The minimum direct gap of SnO (single layer) as a function of strain along a shortest lattice vector under uniaxial stress

For SnO (single layer), we seek the strain along a shortest lattice vector under uniaxial stress at which the minimum direct gap comes to 3.001 eV within 0.002 eV, using PBE calculations in SIESTA 5.4.2. Calculations are available only at 0, +1.2, +2.4 and +4.8 %, so the answer must be chosen from these settings.

The first run, at 0 %, gives 2.995 eV. A value below the target at the extreme first setting leaves only the settings on one side. Of these, +2.4 % comes next and yields 3.026 eV.

The next run is placed at +1.2 %, between 0 % and +2.4 %, whose results lie on either side of the target. It gives 3.005 eV. Between the neighbouring settings 0 % and +1.2 % the result crosses 3.001 eV, but no available setting lands within the tolerance. The closest is +1.2 %, at 3.005 eV. A linear estimate puts the crossing at about +0.7 %.